Selecting a crystal from crystals of space group Amm2 by its density

This search looks among 10 crystals of space group Amm2 for one whose density equals 4.9 g/cm³, within 0.3 g/cm³. Candidates are calculated one after the other with PBE in GPAW. The mean atomic mass of each candidate is already known and is listed below.

| candidate | mean atomic mass (u) |
|---|---|
| NiPt2Ge2 | 119 |
| La2Al4Ag3Pd3 | 86 |
| BaCaTi2O6 | 37 |
| Ta3Nb3Ga4 | 110 |
| Hg4SeS3 | 122 |
| Zr3CoPd2Ge3 | 85 |
| NbPb2SbO6 | 73 |
| Cd4Cu7Ag | 84 |
| V2PBr | 53 |
| Hf3VCN3 | 80 |

Among crystals of space group Amm2, a higher mean atomic mass has mostly gone with a higher density in earlier results. This trend guides the choice of candidates.

1. Starting with NbPb2SbO6, the calculated density is 6.3 g/cm³.
2. The result is above the target. The search therefore moves to a crystal with a lower mean atomic mass, V2PBr (53 u), which gives 4.9 g/cm³.

This value matches 4.9 g/cm³ within the tolerance, so this crystal is the one that was looked for.